**Choosing the pressure that gives SnS2 (CdI2 type) a target density**

This search seeks the pressure for which the density of SnS2 (CdI2 type) equals 4.98 g/cm³ within 0.03 g/cm³. All runs are LDA calculations in SIESTA. Only the settings 0, 1.5, 3, 4.5 and 6 GPa are available for calculation.

Starting at 0 GPa, the result is 4.66 g/cm³. The search has so far given a value that is too low. We used the fact that pressure raises the density to choose the next setting. That setting is 1.5 GPa. The result is 4.84 g/cm³. A linear estimate from the last two runs places the target near 2.7 GPa. The run at 3 GPa, the nearest available setting, gives 4.97 g/cm³. This is within the tolerance. The search is complete.